### Lattice thermal conductivity at 300 K of ZnSe (zinc blende) as a function of biaxial strain in the (001) plane

Calculations with PET-MAD-S 1.6 in UPET 0.3.1 are used to identify the biaxial strain in the (001) plane that brings the lattice thermal conductivity at 300 K of ZnSe (zinc blende) to 18.52 W/(m K), within 0.20 W/(m K). Results can be obtained at 0, +0.8, +1.6 and +2.4 %, and at no other settings.

The starting point is 0 %, which gives 21.91 W/(m K). Because the initial run employed an extreme setting and its result exceeded the target, the search can continue in one direction only. The setting +0.8 % is taken next and yields 20.52 W/(m K).

A straight line through the last two runs reaches the target at about +1.95 %. The nearest available setting is +1.6 %, which gives 19.54 W/(m K). A straight line fitted to the last two values meets the target at approximately +2.43 %. The run at +2.4 %, the setting closest to this estimate, returns 18.54 W/(m K). The result is therefore close enough to the target of 18.52 W/(m K), and the search ends after four runs.

All of the runs are collected below, in the sequence in which they were made.

```
strain (%)  lattice thermal conductivity at 300 K (W/(m K))
0                                                     21.91
0.8                                                   20.52
1.6                                                   19.54
2.4                                                   18.54
```